The question is which of 8 crystals that contain zinc reaches a formation energy of −0.680 eV/atom, with a tolerance of 0.040 eV/atom. Candidates are calculated individually with PBE in CP2K 2026.2.

For each candidate, the volume per atom from earlier calculations is given below.

```
candidate	structure	volume per atom (Å³)
ZnSiSb2	R3m	29.09
Zn3WPb3Sb2O14	P321	16.18
ZnCdRh4O8	F-43m	12.12
Zn2SeS	P2_1/m	23.51
ZnSnAs2	I-42d	26.57
Zn3Cd2SeS4	R3m	23.23
Li2ZnSnS4	Pmn2_1	22.03
Zn2GePbO6	R3	11.51
```

Among crystals that contain zinc, a larger volume per atom has mostly gone with a higher formation energy in earlier results. The choice of candidates follows this trend.

For the first candidate, ZnSiSb2, the formation energy comes out as 0.093 eV/atom.

The value exceeds the target, so the search moves to a smaller volume per atom. Li2ZnSnS4, at 22.03 Å³, gives −0.898 eV/atom.

Joining the two most recent results by a straight line indicates a volume per atom of about 23.58 Å³. Among those left, Zn2SeS (23.51 Å³) lies nearest and gives −0.540 eV/atom.

On a linear estimate, the target corresponds to a volume per atom of about 22.93 Å³. Among the candidates not yet tried, Zn3Cd2SeS4 is closest with 23.23 Å³. Its result is −0.725 eV/atom.

The search ends without a match. Judging from the results so far and the rule guiding the search, the wanted crystal should have a volume per atom between 23.23 Å³ and 23.51 Å³, but none of the remaining candidates falls in that range. The closest result was that of Zn3Cd2SeS4, at −0.725 eV/atom.